A target volume per atom among crystals of space group Imm2

Task: among 12 crystals of space group Imm2, find one whose volume per atom is 29.35 Å³, within 0.50 Å³. Candidates are computed one after another. We use PET-MAD-S 1.6 in UPET.

We already know the mean atomic mass of every candidate. The table lists these values.

| candidate | mean atomic mass (u) |
|---|---|
| Mg2Zn3Te4Se | 83 |
| Ga3Bi2As | 117 |
| B5Sb3N2 | 45 |
| Al3GaInP5 | 42 |
| Ag3Sn | 111 |
| Al2B3As2P3 | 33 |
| Al3SbAs2 | 59 |
| Si4Ge4PbC | 62 |
| Au2SnTe3 | 149 |
| Ti2SeS | 52 |
| AlWMo2 | 101 |
| Zn3Hg2SeS4 | 80 |

For crystals of space group Imm2, mean atomic masses and volumes per atom mostly rise together in earlier results. So a higher mean atomic mass points to a larger volume per atom. The choice follows this rule. The first candidate is Al3SbAs2. Its volume per atom comes out as 24.99 Å³. The result lies below the target. So we move to a higher mean atomic mass. Mg2Zn3Te4Se, with 83 u, gives 29.12 Å³. Target reached: Mg2Zn3Te4Se gives 29.12 Å³. In total, two runs were made.